## Locating a crystal with a specified c-axis Drude plasma energy among elemental crystals

This search aimed to find, among 9 elemental crystals, one whose c-axis Drude plasma energy came within 0.20 eV of 4.28 eV. Each candidate was calculated in turn with PBEsol using GPAW. The table below lists the Fermi velocity of the candidates, as obtained in earlier calculations.

| candidate | structure | mean Fermi velocity (×10⁵ m/s) |
|---|---|---|
| Al | I4/mmm | 14.567 |
| Ag | P6_3/mmc | 13.482 |
| Ir | P4_2/mnm | 3.639 |
| Os | hcp | 8.018 |
| Cd | P6_3/mmc | 11.393 |
| Pt | hcp | 3.728 |
| Li | bcc | 8.362 |
| Y | P6_3/mmc | 2.568 |
| Na | hcp | 10.607 |

Previous results for elemental crystals indicated that the Fermi velocity and the c-axis Drude plasma energy mostly rose together, with a higher Fermi velocity usually meaning a higher c-axis Drude plasma energy. This informed the selection.

Starting with Os, the c-axis Drude plasma energy was found to be 9.53 eV.

The result was too high. A candidate with a lower Fermi velocity was therefore chosen, Y at 2.568 ×10⁵ m/s, and it gave 3.99 eV.

A straight line through the last two results gave about 2.853 ×10⁵ m/s for the Fermi velocity at the target. The candidate left closest to this was Ir, at 3.639 ×10⁵ m/s, and it gave 7.23 eV.

No candidate was found to meet the requirement. From the computed values and the search rule, the Fermi velocity of the wanted crystal was expected to lie between 2.568 ×10⁵ m/s and 3.639 ×10⁵ m/s. None of the candidates not yet calculated fell there. The best result remained 3.99 eV, obtained for Y, after three runs in total.